Runs in GPAW with PBE+D3 are used to find the biaxial strain in the (001) plane at which the band gap of ZnGa4CdO8 (C2/m) comes to 0.747 eV, to within 0.004 eV. Relaxation of the structures was done first, with PBE. The available settings are -1, -0.5, 0, +0.5 and +1 %, and no others.

At -0.5 %, the first calculation gives 0.755 eV. That is too high, and one run does not show which way to go. A second run at -1 % gives 0.775 eV. Further from the target than before. Reversing direction, the run at 0 % gives 0.733 eV. Closest result: -0.5 %, at 0.755 eV. It is still outside the tolerance. The target of 0.747 eV falls between the results for the neighbouring settings -0.5 % and 0 %, and a straight line between them reaches it at about -0.32 %. No setting fits.